The aim is to find, among 10 crystals that contain gallium, one with an electronic permittivity of 3.92, within 0.10. Candidates are calculated one after the other with HLE16 in VASP. The geometries had been relaxed with r2SCAN before the present calculations.

Previous calculations provide the following band gap for the candidates.

| candidate | structure | band gap (eV) |
|---|---|---|
| AlGaCu2Te2Se2 | C2 | 1.4 |
| GaP | zinc blende | 2.3 |
| Mg2GaAuS4 | I-42m | 2.7 |
| YAl2Ga3N6 | P-4m2 | 2.5 |
| Ga2O3 | R-3c | 3.6 |
| Mg2GaAgS4 | I-42m | 3.5 |
| GaIn3O6 | R3 | 2.4 |
| ScAl2Ga3N6 | P-4m2 | 3.1 |
| LiGaSeS | I2_12_12_1 | 3.4 |
| Al2Ga3InN6 | P-4m2 | 2.2 |

Previous results on crystals that contain gallium indicate that the electronic permittivity is mostly lower when the band gap is larger. This trend directs the search. The calculation for AlGaCu2Te2Se2 comes first and yields 7.09. This is too high, so the next candidate has a larger band gap: Mg2GaAuS4, with 2.7 eV. It gives 4.36. A straight line through the last two results puts the target at a band gap of about 2.9 eV. Of the remaining candidates, ScAl2Ga3N6 comes nearest (3.1 eV) and gives 4.96. The result for ScAl2Ga3N6 runs against the expected trend. The band gap does not fully determine the outcome. Further candidates follow. Since the value is above the target, the search moves to a larger band gap. Ga2O3, at 3.6 eV, yields 3.67. A straight line through the two latest results gives a band gap of about 3.5 eV. Mg2GaAgS4 comes nearest with 3.5 eV, and its result is 3.87. The search ends with this crystal.